Goal: a minimum direct gap of 4.3 eV, within 0.1 eV, among 10 crystals of three elements. Candidates are run singly with mBJ in VASP. Geometries come from an earlier relaxation with LDA. The table gives the known mean atomic mass of every candidate.

```
candidate	mean atomic mass (u)
ZrHfO4 (P-4m2)	56
CsPbF3 (cubic perovskite)	79
ZnCdSe2 (P-4m2)	84
GeSnO3 (Amm2)	48
Si2GeN4 (P2_1/m)	26
Mg3Te2Se (P3m1)	68
LiNbO3 (R3c)	30
HfHg2Se4 (I-4)	128
LiGaO2 (Pna2_1)	27
BaTiO3 (cubic perovskite)	47
```

In earlier results for crystals of three elements, the mean atomic mass and the minimum direct gap mostly move in opposite directions. A candidate with a higher mean atomic mass is therefore expected to have a smaller minimum direct gap.

First run: CsPbF3, giving 3.6 eV. Mg3Te2Se follows, chosen for its lower mean atomic mass of 68 u. Result: 3.1 eV. The result for Mg3Te2Se moved away from the target, against the rule of thumb. Mean atomic mass is not the only factor. To raise the value, BaTiO3 (mean atomic mass 47 u, so lower) is tried: 2.9 eV. BaTiO3 does not follow the rule of thumb. Its result moved away from the target, so mean atomic mass alone does not decide. To raise the value, LiGaO2 (mean atomic mass 27 u, so lower) is tried: 5.7 eV. From a straight line through the last two points, the target lies at a mean atomic mass of roughly 37 u. LiNbO3, with 30 u, comes closest and gives 4.3 eV. The result lies within the tolerance, so the search stops at this crystal.